## Work function of TiTe2 (single layer) as a function of biaxial strain in its plane

We want the biaxial strain in its plane at which TiTe2 (single layer) has a work function of 4.94 eV, with a tolerance of 0.01 eV. Each run is a PBE calculation in GPAW 26.7.0. For this question, the set of allowed settings is fixed: 0, +1.2, +2.4 and +3.6 %.

The first run, at 0 %, gives 4.86 eV. The result of the first run, made at the edge of the range of settings, was below the target. This leaves settings on one side only. Of these, +2.4 % is run next, with the result 4.94 eV. This is within the tolerance, so the search ends.